The search covers 10 crystals that contain germanium. Its aim is a minimum direct gap of 1.73 eV, within 0.20 eV. Each step is one calculation with HSE06@PBE in GPAW 26.7.0. Relaxation of the structures was done separately, with PBEsol.

The candidates and their known mean atomic masses are listed below.

```
candidate  structure  mean atomic mass (u)
SiGe2Sn        I-42d                  73.0
CsNaGeCl6      F-43m                  49.0
Y3Ge6N11        P4bm                  42.8
Hf2SiGeO8         Pm                  48.8
Y2GeO5          C2/c                  41.3
Ag2GeS3       Cmc2_1                  64.1
Si3GeO8         Cmmm                  23.7
Zn2GeO4        I-42d                  38.2
Li2GeO3       Cmc2_1                  22.4
GeSnO4          Cmmm                  42.6
```

The choice of candidate follows a rule for crystals that contain germanium. In earlier results, a higher mean atomic mass mostly came with a smaller minimum direct gap.

First, SiGe2Sn is calculated. It gives 1.03 eV. This is below the target. The next candidate should have a lower mean atomic mass. The choice is Ag2GeS3 (64.1 u), which gives 1.68 eV. This crystal meets the target of 1.73 eV. The search ends here.